### Finding a crystal with a chosen minimum direct gap among crystals of three elements

We look for a crystal with a minimum direct gap of 2.1 eV, give or take 0.1 eV, among 10 crystals of three elements. Each candidate is calculated in turn with PBEsol in Quantum ESPRESSO. The mean atomic mass is known beforehand for all candidates and is given in the following table.

| candidate | structure | mean atomic mass (u) |
|---|---|---|
| LiPF4 | P-43m | 18.98 |
| Si3SnO8 | Cmmm | 27.58 |
| LiBrF6 | R-3 | 25.10 |
| GaAlN2 | P-6m2 | 31.18 |
| Mg2TeS | P-4m2 | 52.07 |
| CsClO3 | R3m | 43.27 |
| Mg5ZnO6 | Cmmm | 23.57 |
| KNaSe | half-Heusler | 47.02 |
| CsPbI3 | Amm2 | 144.16 |
| ZrGe3O8 | Cm | 36.43 |

In crystals of three elements, as earlier results show, the minimum direct gap mostly decreases as the mean atomic mass becomes higher. This served as our guide in the search. The first candidate is CsClO3, and its minimum direct gap comes out as 5.2 eV. Too high, so we move to a higher mean atomic mass. The candidate CsPbI3 has 144.16 u and gives 1.3 eV. Too low, so we move to a lower mean atomic mass. The candidate Mg2TeS has 52.07 u and gives 1.7 eV. The result is below the target. We therefore pick KNaSe, whose mean atomic mass is lower at 47.02 u, and obtain 2.1 eV. This is within the tolerance of the target value, so this crystal is the one we wanted and no further candidates need to be checked.